For Ta3AlC2 (P6_3/mmc) I wanted the strain along [0001] under uniaxial stress at which the density reaches 12.856 g/cm³, within 0.020 g/cm³. I searched for it with LDA calculations in VASP. The settings are limited to -3, -1.5, 0, +1.5 and +3 %, so any run has to use one of them.

I started at 0 %, which gave 12.757 g/cm³. The current value is too low. Stretching a crystal usually lowers its density, so I chose −1.5 % as the next setting. It gave 12.853 g/cm³. This run meets the target. The answer is −1.5 %, with 12.853 g/cm³, found in two runs.